We look for the biaxial strain in its plane at which ZnCdCl4 (single layer) has a film height of 2.852 Å (to within 0.007 Å), using PBE in VASP. Runs can be performed at 0, +1.2, +2.4 and +3.6 %, but not at any intermediate setting.

Our first run is at +2.4 % and gives 2.756 Å. This is too low, and one run does not show which way to go, so we try 0 %, which gives 2.853 Å. This lies within the tolerance, which completes the search. By interpolation, the setting for exactly 2.852 Å is close to +0.02 %.